# Selecting a crystal with a prescribed maximum atomic spin moment from crystals that contain zinc

This section searches 9 crystals that contain zinc for a maximum atomic spin moment of 2.70 μB, with a tolerance of 0.20 μB. Each candidate is calculated in turn with PBE+U using VASP 6.6.1.

Earlier calculations give the volume per atom of each candidate, listed in the following table.

\begin{tabular}{lrr}
\hline
candidate & structure & volume per atom (Å³) \\
\hline
CaEuZn3Ge6 & Cmcm & 20.51 \\
ZnCrNiO4 & Imma & 10.61 \\
VZnAgO4 & P4\_122 & 11.97 \\
Eu2Zn11Cd6 & R-3m & 19.66 \\
Nb2Zn2Co2O9 & P-3c1 & 11.42 \\
Mn8Zn3NiO16 & P-4m2 & 11.16 \\
Gd3ZnGa8Ag2 & Immm & 19.43 \\
Gd2Zn2Cu5 & R-3m & 16.65 \\
Na2V3ZnO8 & R-3m & 11.90 \\
\hline
\end{tabular}

The choice of candidates is guided by earlier results for crystals that contain zinc, in which a larger volume per atom mostly coincides with a larger maximum atomic spin moment. First, CaEuZn3Ge6 is calculated, giving a maximum atomic spin moment of 6.71 μB. Because the result is too high, Gd2Zn2Cu5 is calculated next. Its volume per atom of 16.65 Å³ is smaller, and it yields 7.01 μB. Against the rule of thumb, the result for Gd2Zn2Cu5 lies further from the target. The volume per atom alone does not determine the outcome, so the search proceeds. To bring the value down, the next candidate is ZnCrNiO4, with a smaller volume per atom of 10.61 Å³. Its result is 2.74 μB. The crystal therefore meets the requirement, and no further candidate is examined.